# Screening crystals of space group I4/mmm for a chosen volume per atom

Among 11 crystals of space group I4/mmm, one with a volume per atom of 18.1 Å³, within 0.5 Å³, is sought. Candidates are calculated one at a time with RPBE in VASP. Each candidate comes with a known mean atomic mass, listed below.

| candidate | mean atomic mass (u) |
|---|---|
| TiH2 | 16.63 |
| BaO2 | 56.44 |
| Ga | 69.72 |
| Sc | 44.96 |
| CaPd2Ge2 | 79.64 |
| BBr2 | 56.87 |
| SiO2 | 20.03 |
| TiAl3 | 32.20 |
| Sb | 121.76 |
| Ba2IrO4 | 75.84 |
| Rb | 85.47 |

Earlier results for crystals of space group I4/mmm show that those with a higher mean atomic mass mostly have a larger volume per atom. This guides the choice. For Rb, the first candidate, the volume per atom is 95.4 Å³. The value is too high, so TiH2 is tried next for its lower mean atomic mass of 16.63 u. It gives 7.3 Å³. By a straight line through the last two points, the target lies at a mean atomic mass near 25.07 u. The closest candidate left, SiO2 at 20.03 u, yields 18.0 Å³. This is the crystal that was looked for, and the search ends.